Crystals that contain sulfur screened for a given minimum direct gap

The question was which of 13 crystals that contain sulfur would give a minimum direct gap of 1.87 eV, with a tolerance of 0.09 eV. Candidates were calculated one after the other with r2SCAN+D3(BJ) in VASP 6.6.1. The calculations started from crystal structures that had been relaxed with PBE. Before the search, the mean atomic mass of every candidate was already known. The values are listed here.

| candidate | mean atomic mass (u) |
|---|---|
| Ag3Bi2SbS6 (P-3m1) | 87.97 |
| Zn5PbSe3S3 (P3m1) | 72.27 |
| In2SeS2 (C2) | 74.55 |
| In4Te2SeS (Pm) | 103.19 |
| Ga4Te2SeS (Pm) | 80.64 |
| MgZn4S5 (R3m) | 44.61 |
| CdHgSeS (P3m1) | 106.01 |
| ZnCd2S3 (I-4m2) | 64.40 |
| CdSO4 (Pmn2_1) | 34.74 |
| MgZnCdS3 (P3m1) | 49.71 |
| GaInS3 (Cm) | 56.14 |
| K2Hg3Ge2S8 (C2) | 72.11 |
| Cd2SeS (P3m1) | 83.96 |

Among crystals that contain sulfur, earlier results indicated that the minimum direct gap was mostly smaller where the mean atomic mass was higher. The search was guided by this. The first candidate was MgZn4S5, whose minimum direct gap came out at 2.69 eV. The result was above the target, and we moved to a higher mean atomic mass with GaInS3 (56.14 u), which gave 1.35 eV. A linear estimate from the last two results placed the target near a mean atomic mass of 51.67 u. The closest remaining candidate was MgZnCdS3 (49.71 u), which gave 2.10 eV. The search was closed after three runs without a result. Judging by the computed values and the rule used to choose candidates, the wanted mean atomic mass lay between 49.71 u and 56.14 u. None of the untried candidates had a mean atomic mass in that interval. MgZnCdS3's value of 2.10 eV was the closest one reached.